### Which thickness of a film with (11-20) faces brings the minimum direct gap of ZnCdSe2 (P3m1) to a set value

The task is to find the thickness of a film with (11-20) faces at which the minimum direct gap of ZnCdSe2 (P3m1) reaches 1.525 eV, within 0.040 eV. We answer it with PBE calculations in Quantum ESPRESSO. Here the available settings are 4.2, 6.3, 8.4 and 10.5 Å, and results exist for no others.

At 6.3 Å, the first run gives a value of 1.881 eV.

Since the result is too high and a single point gives no direction, a second run at 10.5 Å is needed. It yields 1.510 eV.

With this result inside the tolerance, the search is finished.